# Locating a chosen minimum direct gap within crystals of space group Cm

To find which of 10 crystals of space group Cm has a minimum direct gap of 2.8 eV within 0.1 eV, I calculated the candidates one by one with HSE06@PBE in GPAW 26.7.0. I took the geometries from a prior relaxation with PBEsol.

Each candidate's mean atomic mass is known in advance, as shown in the table below.

```
candidate   mean atomic mass (u)
Mg3Zn2CdO6                    34
Cd4HgS5                       81
Ga4As3P                       67
AlGa5As3P3                    58
Zn3CdSe4                      78
AlGa2InP4                     51
Zn3In2GeO8                    45
KYHg2Cl8                      68
Ga2In3N5                      55
Cd4HgSe5                     105
```

To choose among the candidates, I relied on earlier results for crystals of space group Cm: in these, the minimum direct gap is mostly smaller where the mean atomic mass is higher.

1. The minimum direct gap of AlGa2InP4, the first candidate, is 2.1 eV.
2. Since the result falls short of the target, the next candidate has a lower mean atomic mass. I took Mg3Zn2CdO6 (34 u) and obtained 3.1 eV.
3. A linear estimate from the last two points gives a mean atomic mass of about 39 u, so I chose Zn3In2GeO8, whose mean atomic mass of 45 u is the nearest among the remaining candidates. This gives 2.8 eV.

With this result, the crystal meets the target value 2.8 eV, and no further candidates were needed.